Finding a crystal with a given ionisation energy among films that contain fluorine

We want to find, among 12 films that contain fluorine, one with an ionisation energy of 9.91 eV, give or take 0.20 eV. Candidates are calculated one after another with LDA in GPAW 26.7.0. The crystal structures were relaxed beforehand with PBEsol. We already have the band gaps of all the candidates from earlier work:

```
candidate,crystal structure,film,band gap (eV)
SrF2(010),Pnma,5.7 Å,6.1
KF(001),rock salt,21.2 Å,5.5
LiSbBr2F2(100),Pmn2_1,5.9 Å,2.2
SnF2(001),P4_12_12,12.4 Å,3.5
Na4H2ClF(11-20),–,"7 Å, F at the surface",2.9
BaSrI2F2(010),P2_1/m,9.1 Å,4.0
CaLiAlF6(11-20),P312,10.0 Å,6.2
BaZnAsF(100),P4/nmm,4.2 Å,0.9
MgF2(100),rutile,11.6 Å,6.3
KSbF6(001),Fm-3m,13.6 Å,5.2
K2GeF6(10-10),P-3m1,19.5 Å,5.8
Li2TiF6(001),P4_2/mnm,17.8 Å,4.6
```

The choice is guided by earlier results for films that contain fluorine, in which candidates with a larger band gap mostly have a higher ionisation energy.

A first calculation, for Na4H2ClF(11-20), yields an ionisation energy of 4.16 eV. The value falls short of the target, which points to a larger band gap. The next candidate is CaLiAlF6(11-20), with 6.2 eV, giving 8.83 eV. Too low, then, so we look for a larger band gap and pick MgF2(100) (6.3 eV). The result is 9.83 eV. This is the crystal in question, found after three runs.